A screen of crystals that contain aluminium for a chosen band gap

The target is a band gap of 0.678 eV, within 0.060 eV, and the candidates are 9 crystals that contain aluminium. Calculations with HSE06 in PySCF 2.15.1 are run for one candidate after another. The crystal structures used here were relaxed beforehand with r2SCAN. The candidates are listed below together with their mean atomic mass, which does not need to be calculated.

\begin{tabular}{lr}
\hline
candidate & mean atomic mass (u) \\
\hline
AlInBiP (P3m1) & 95.44 \\
AlGa3Sb2As2 (Amm2) & 78.69 \\
AlInAsP (R3m) & 61.92 \\
AlInCu2O4 (P2/m) & 41.61 \\
GaAlP2 (P-4m2) & 39.66 \\
AlInAsP (P3m1) & 61.92 \\
AlInSbP (P3m1) & 73.63 \\
GaAlSb2 (P3m1) & 85.06 \\
AlInSbP (Pmm2) & 73.63 \\
\hline
\end{tabular}

The choice of candidates is guided by earlier results for crystals that contain aluminium: there, a higher mean atomic mass mostly comes with a smaller band gap.

The first crystal to be calculated is AlInSbP (Pmm2), and the result is 0.822 eV. The last result exceeds the target, so AlGa3Sb2As2 is calculated next, with a higher mean atomic mass of 78.69 u. It gives 0.624 eV. With this result inside the tolerance, the crystal is identified, and the workflow stops after two runs.